Searching films that contain aluminium for a target band gap

We want a crystal among 13 films that contain aluminium whose band gap is 1.833 eV to within 0.100 eV. Each candidate is calculated separately with r2SCAN in VASP. The mean nearest-neighbour distance of every candidate is known from earlier calculations and listed below.

| candidate | crystal structure | film | mean nearest-neighbour distance (Å) |
|---|---|---|---|
| AlSb(11-20) | wurtzite | 4.4 Å | 2.618 |
| Al5SbAs3P(11-20) | R3m | 8.1 Å | 2.426 |
| Al3Ga2Sb5(100) | Imm2 | 6.5 Å | 2.659 |
| AlInO3(11-20) | R3m | 9.7 Å | 1.892 |
| AlGa2InP4(010) | Cm | 3.9 Å | 2.310 |
| AlN(10-10) | wurtzite | 8.1 Å | 1.817 |
| Al2NiRh(110) | P4/mmm | 6.2 Å | 2.478 |
| AlCdAsSe(11-20) | R3m | 8.2 Å | 2.457 |
| Al2AsN(010) | Cm | 3.6 Å | 1.945 |
| Al3AsP2(010) | Imm2 | 5.9 Å | 2.352 |
| MgAl2AgAu2(10-10) | P-3m1 | 15.5 Å | 2.648 |
| TiAl2Co(11-20) | R3m | 5.7 Å | 2.391 |
| YAl3Ni(010) | Pnma | 8.0 Å | 2.509 |

In earlier results on films that contain aluminium, the band gap was mostly smaller for those with a larger mean nearest-neighbour distance. This trend guides the choice. The first candidate is TiAl2Co(11-20), with a band gap of 0.000 eV. The result lies below the target. A crystal with a smaller mean nearest-neighbour distance comes next, AlInO3(11-20) (1.892 Å), and gives 1.859 eV. This crystal is the match, and the search concludes.